Finding the biaxial strain in the (100) plane at which HfTiPb2O6 (P4mm) reaches a target in-plane stress

For HfTiPb2O6 (P4mm), which biaxial strain in the (100) plane brings the in-plane stress to 1.4 GPa, within 0.3 GPa? We calculate it with PBEsol+U, using the unnamed code. The settings we can actually compute are -1.5, -0.75, +0.75 and +1.5 %, and no others.

We start at +1.5 % and get 3.2 GPa.

The value so far is too high. Since more stretching needs more tensile stress, the next setting to try is +0.75 %, and it gives 1.6 GPa.

That is within the tolerance, so the search stops here.